Target density of MgNi3C (Pm-3m): scan over pressure

The question was at which pressure the density of MgNi3C (Pm-3m) would come to 6.77 g/cm³, with a tolerance of 0.02 g/cm³. Calculations with PBEsol in the unnamed plane-wave code were used to answer it. Runs were limited to 0, 3, 6 and 12 GPa, and the answer was sought among these settings only.

The first run, at 0 GPa, gave 6.57 g/cm³.

The next setting followed from physics: pressure raises the density. As the value was too low, we ran 6 GPa, which gave 6.77 g/cm³.

The value fell within the tolerance around the target of 6.77 g/cm³, which ended the search.